We want the density of CoSe (NiAs type) to come to 8.04 g/cm³, within 0.03 g/cm³, and ask which pressure achieves this. The answer comes from PET-OMat-S calculations in UPET 0.3.1. The choice is restricted to 0, 2, 4 and 8 GPa, since these are the only settings at which a run can be made.

The first run, at 2 GPa, gives 7.91 g/cm³. So far the value is too low. Physics gives a clear hint here: pressure raises the density. Following that hint, we move to 4 GPa and obtain 8.06 g/cm³. That is close enough to the target of 8.04 g/cm³, so we stop.